### Controlling the maximum atomic spin moment of CoNiPt2 (Cmmm) with the biaxial strain in the (010) plane: a worked exercise

We want the biaxial strain in the (010) plane at which CoNiPt2 (Cmmm) has a maximum atomic spin moment of 1.885 μB. A deviation of up to 0.005 μB is acceptable. The calculations use PBEsol in VASP. Runs are possible only at the settings -2, -1, 0, +1 and +2 %.

We begin at -2 %. The result is 1.806 μB. A first result below the target at the outermost setting leaves only one direction open. The search therefore turns to 0 % and finds 1.863 μB. A straight line through the last two runs reaches the target at about +0.8 %. The nearest available setting is +1 %. It gives 1.885 μB. This lies within the tolerance, so we are done.